## Which biaxial strain in the (11-20) plane gives AlInO3 (R3m) the volume per atom I want

Goal: a volume per atom of 10.64 Å³ for AlInO3 (R3m), within 0.02 Å³, by adjusting the biaxial strain in the (11-20) plane. Calculations: PBEsol, GPAW 26.7.0. I have -3, -2, -1 and 0 % to choose from when setting up runs, and nothing in between.

First run: -2 %, result 10.73 Å³. The result so far is too high. Since stretching a crystal usually gives it more volume, I moved to -3 %, which gives 10.64 Å³. This lies within the tolerance, which ends the search after two runs.